The task is to find the biaxial strain in the (010) plane that gives La2AlSi (Amm2) a mean nearest-neighbour distance of 2.8856 Å, to within 0.0030 Å. The runs use optB88-vdW in CP2K. Calculations are available only at the following settings: -4.5, -3, -1.5 and 0 %.

A first calculation at 0 % yields 2.9048 Å. So far the result is too high. It is known that stretching a crystal usually moves its atoms apart. The search therefore continues with −3 % and obtains 2.8633 Å.

Drawing a straight line through the last two results puts the target near −1.4 %. At the nearest setting, −1.5 %, the result is 2.8860 Å. That falls within the tolerance, which ends the search. It took three runs in total.